Goal: find the thickness of a film with (110) faces at which ZnS (zinc blende) has a band gap of 2.229 eV, give or take 0.030 eV. Method: LDA in GPAW. The crystal structures were relaxed with r2SCAN beforehand. The settings we could run are 3.9, 7.7, 11.6 and 15.4 Å. Nothing in between was computed.

Starting at 7.7 Å gives 2.367 eV. Above target. To see which way to go, the next run is at 3.9 Å, with 2.973 eV. Wrong direction. Going to the other side, at 11.6 Å, gives 2.233 eV. Close enough to the target of 2.229 eV. Done after three runs.